## Tuning the density of W3MoS8 (Imm2) by biaxial strain in the (010) plane

Here we look for the biaxial strain in the (010) plane at which the density of W3MoS8 (Imm2) equals 7.35 g/cm³, within 0.02 g/cm³, based on PET-MAD-S 1.6+D3(BJ) calculations in UPET. Runs are available only at the following settings: -3, -2, -1 and 0 %.

The first calculation is done at -2 % and comes out at 7.22 g/cm³. The value so far is too low. Since stretching a crystal usually lowers its density, the next setting to try is -3 %, and it gives 7.34 g/cm³. That is within the tolerance of the target, so the search ends after two runs in total.